I want the pressure at which the density of Zr2TiPb3O9 (Cmmm) reaches 8.640 g/cm³, within 0.030 g/cm³. I calculate it with r2SCAN+rVV10 in VASP. Only 0, 3, 6 and 12 GPa can be computed, so I stay with those.

I start at 0 GPa. It gives 8.117 g/cm³. So far the result is too low. I know that pressure raises the density. That points to 6 GPa, and there I got 8.391 g/cm³. The last two points, joined by a straight line, put the target near 11.5 GPa. Closest available: 12 GPa. It gives 8.635 g/cm³. 12 GPa meets the target with 8.635 g/cm³. I needed three runs.

Below are all runs, in the order in which I ran them.

| pressure (GPa) | density (g/cm³) |
|---|---|
| 0 | 8.117 |
| 6 | 8.391 |
| 12 | 8.635 |